The question was which of 10 films with (110) faces had an ionisation energy of 6.8 eV, within 0.1 eV. The ionisation energy was calculated for one candidate at a time with PBE in GPAW. The crystal structures had been relaxed with PBEsol before these calculations.

The following table lists the band gap of every candidate, as obtained in earlier calculations.

```
candidate	crystal structure	film	band gap (eV)
Si3SO5(110)	–	11 Å, S at the surface	3.335
ZnTe(110)	zinc blende	19.3 Å	1.652
GaAs(110)	zinc blende	16.0 Å	0.928
MgCdS2(110)	P4/mmm	15.9 Å	0.322
PtSnS4(110)	Imma	5.1 Å	0.311
MgCdSe2(110)	Pmn2_1	7.6 Å	1.115
CsCl(110)	rock salt	14.6 Å	4.297
GaN(110)	zinc blende	14.6 Å	1.677
GaAlN2(110)	–	10 Å, Al at the surface	0.795
Ta2O5(110)	Cmmm	11.1 Å	2.431
```

The search was guided by a trend seen earlier for films with (110) faces: where the band gap was larger, the ionisation energy was mostly higher as well.

1. The calculation for PtSnS4(110), the starting candidate, gave 5.5 eV.
2. Too low. The search moved to a larger band gap and chose Ta2O5(110), at 2.431 eV, which gave 6.5 eV.
3. Taking a linear estimate through the two latest results, the target corresponded to a band gap of about 3.067 eV. Si3SO5(110) came nearest with 3.335 eV and gave 6.8 eV.

The search ended here, since this was the crystal that had been sought.